**Matching a wanted elastic constant C12 within crystals that contain cadmium**

This search runs through 14 crystals that contain cadmium one by one. It stops at an elastic constant C12 of 49.85 GPa, within 3.00 GPa. All calculations use r2SCAN in VASP 6.6.1.

The mean nearest-neighbour distance of every candidate is known from earlier calculations. It is listed below.

```
candidate     structure  mean nearest-neighbour distance (Å)
CdSe           wurtzite                                2.657
TiCdN2            I-42d                                2.014
Cd4SeS3            P3m1                                2.560
MgCdS2            P-3m1                                2.663
CdS         zinc blende                                2.548
Ga2CdPbAs4        I-42m                                2.532
CdCN2              R-3m                                1.517
LaCdHg2         Heusler                                3.200
MgCdHgSe3          P3m1                                2.620
CdSnAs2           I-42d                                2.634
AlCd2AgTe4        I-42m                                2.707
CdCoO2           P4/mmm                                2.232
Cd2HgTeS2          P3m1                                2.601
CdGeN2            I-42d                                1.967
```

The choice is guided by earlier results for crystals that contain cadmium. There, a larger mean nearest-neighbour distance usually means a lower elastic constant C12.

The opening candidate, MgCdHgSe3, yields 40.55 GPa. The result falls short of the target. So the search moves to a smaller mean nearest-neighbour distance, picking CdS (2.548 Å). The result is 55.19 GPa. That is too high. The next candidate has a larger mean nearest-neighbour distance: Cd2HgTeS2, at 2.601 Å. It gives 41.86 GPa. That is too low. The next candidate has a smaller mean nearest-neighbour distance: Cd4SeS3, at 2.560 Å. It gives 50.01 GPa. The result matches 49.85 GPa. This crystal is the answer.